Search among crystals of four elements for a prescribed band gap

The band gap of 8 crystals of four elements is computed candidate by candidate at the PBE level in SIESTA until a value of 3.3 eV within 0.1 eV is obtained. The crystal structures were not relaxed in these calculations but taken from a prior relaxation with PBEsol. The table below lists the previously known mean atomic mass of each candidate.

| candidate | structure | mean atomic mass (u) |
|---|---|---|
| Y3Sc3InN7 | R3m | 43.9 |
| YScSi2O7 | C2/c | 27.5 |
| CoNiRuGe6 | Imm2 | 72.7 |
| MgSc4ZnO8 | F-43m | 28.4 |
| Al3CuPtIr | P4mm | 88.6 |
| ZrHf3CN | Amm2 | 108.8 |
| BaSn2PbO6 | P4/mmm | 67.8 |
| LaYSc2O6 | I-42m | 41.4 |

The choice of candidates is guided by earlier results for crystals of four elements, in which those with a higher mean atomic mass mostly show a smaller band gap.

A value of 0.0 eV is obtained for CoNiRuGe6, the first candidate.

The result lies below the target, and the next candidate is therefore YScSi2O7, whose mean atomic mass is lower at 27.5 u. A value of 4.5 eV is obtained.

A linear estimate from the last two results puts the target near a mean atomic mass of 39.6 u. The nearest remaining candidate, LaYSc2O6, with 41.4 u, yields 3.3 eV.

With this value, the target of 3.3 eV is reached, and this crystal was taken as the answer after three runs.